Calculations with CHGNet 0.3.0 in the chgnet package locate the shear strain between [010] and [001] at which the mean nearest-neighbour distance of Zr2HfCo6Si6 (C2/m) comes to 2.3605 Å, accepting a deviation of 0.0006 Å. We compute this quantity only at 0, +1.8, +3.6 and +5.4 %.

At 0 %, the calculation yields 2.3690 Å. Because the first run sits at an extreme setting and its value exceeds the target, every remaining candidate lies on one side. The next run uses +1.8 % and yields 2.3648 Å. From a linear estimate, the target lies at about +3.6 %. The nearest setting we can use is +3.6 %, and it yields 2.3603 Å. With this value inside the tolerance around the target of 2.3605 Å, the search concludes.